The question is which of 13 crystals of space group R-3 has a minimum direct gap of 2.80 eV, within 0.10 eV. The minimum direct gap is calculated with rev-vdW-DF2 in Quantum ESPRESSO, one candidate at a time. The mean atomic masses of all candidates are known in advance. They are shown below.

\begin{tabular}{lr}
\hline
candidate & mean atomic mass (u) \\
\hline
AgBiP2Se6 & 85 \\
S & 32 \\
CdPSe3 & 76 \\
PbPTe3 & 124 \\
GeBiTe3 & 133 \\
SbI3 & 126 \\
SnPS3 & 49 \\
SnAsSe3 & 86 \\
Se & 79 \\
Sn2S3O12 & 31 \\
CdSnP2S6 & 49 \\
GeSiO3 & 30 \\
InGeTe3 & 114 \\
\hline
\end{tabular}

The choice of candidate relies on earlier results for crystals of space group R-3. In those results, the minimum direct gap is mostly smaller where the mean atomic mass is higher.

The search starts with Se. The result is 1.08 eV. This is too low. So a crystal with a lower mean atomic mass is next: GeSiO3, with 30 u. It gives 3.73 eV. This lies above the target. Next is CdPSe3, whose mean atomic mass is higher, at 76 u. Its result is 1.25 eV. The last result is too low. A lower mean atomic mass should help, so S (32 u) is calculated. It gives 1.88 eV. This lies below the target. Next is Sn2S3O12, whose mean atomic mass is lower, at 31 u. Its result is 2.77 eV. This matches the target of 2.80 eV within the tolerance. The search ends with this crystal.